# Finding the pressure that gives Mg4CdO5 (Immm) a chosen lattice parameter c

For Mg4CdO5 (Immm), we search for the pressure that brings the lattice parameter c to 15.2613 Å within 0.0100 Å. Each run is a PBEsol calculation in VASP 6.6.1. For this question the available settings are 0, 2, 4 and 8 GPa. Intermediate values cannot be run.

We start at 0 GPa and obtain 15.3870 Å.

The result so far is too high, and pressure usually shortens the lattice parameters. On that basis the search continues with 4 GPa, which returns 15.2658 Å.

With this result inside the tolerance, the search is complete. It took two runs in total.